Which of the crystals of two elements has the minimum direct gap we are after?

This example shows how to search 11 crystals of two elements for a minimum direct gap of 6.310 eV, to within 0.200 eV, by calculating the minimum direct gap of one candidate at a time with evGW0@PBEsol in VASP. These calculations start from crystal structures that had been relaxed with another method, namely r2SCAN.

For every candidate we already know the mean atomic mass, as shown in the following table.

```
candidate    structure  mean atomic mass (u)
SiGe             P-6m2                    50
ZnSe       zinc blende                    72
MgO          CsCl type                    20
SiGe              Pmma                    50
MgO        zinc blende                    20
GaP           wurtzite                    50
SiGe       zinc blende                    50
AlSe              Pnnm                    53
MgO          rock salt                    20
TeO3              R-3c                    44
GaSe              Pnnm                    74
```

We can use earlier results for crystals of two elements here: those with a higher mean atomic mass mostly have a smaller minimum direct gap, so this guides the choice. First, GaP: the calculation gives 2.267 eV. The result is below the target, so the next candidate should have a lower mean atomic mass. We choose MgO (CsCl type), with 20 u, and get 6.174 eV. The result is near enough to 6.310 eV, and this crystal is the one we wanted.